PBE calculations in the unnamed code are used to find, among 11 crystals that contain calcium, one with an effective electron mass of 0.46 mₑ. A result within 0.02 mₑ counts as a match. Candidates are calculated one by one. Below is the band gap for every candidate. These values were calculated earlier.

```
candidate                  band gap (eV)
Ca2In2O5 (Ima2)                     1.02
CaPb2Cl6 (I4/mmm)                   2.46
SrCa2Zr3O9 (P4/mmm)                 3.30
BaCaNCl (R3m)                       1.79
CaHfO3 (cubic perovskite)           3.70
Na4CaTe2Cl2 (I4/mmm)                1.11
Ca2Mg4As3N (Cm)                     0.56
CaGe2O5 (P-1)                       2.43
SrCaSn2O6 (I-42m)                   1.80
RbCa2AsSe (I-4m2)                   0.33
BaCaHfSnO6 (I-4)                    3.76
```

For crystals that contain calcium, the band gap and the effective electron mass mostly rise together. Earlier results show this. The choice of the next candidate follows it.

CaPb2Cl6 is calculated first. It gives 0.77 mₑ. Above the target. The search turns to RbCa2AsSe, whose band gap is 0.33 eV, a smaller value. Its result is 0.26 mₑ. Linear estimate from the last two results: band gap of about 1.17 eV. Nearest remaining candidate: Na4CaTe2Cl2, at 1.11 eV. Result: 0.29 mₑ. Below the target. The search turns to SrCaSn2O6, whose band gap is 1.80 eV, a larger value. Its result is 0.29 mₑ. This is too low. A crystal with a larger band gap is next: CaGe2O5, with 2.43 eV. It gives 0.34 mₑ. Search closed without a match after five runs. The results so far and the search rule put the wanted band gap between 2.43 eV and 2.46 eV. No untried candidate has a band gap in that interval. The closest result was that of CaGe2O5, at 0.34 mₑ.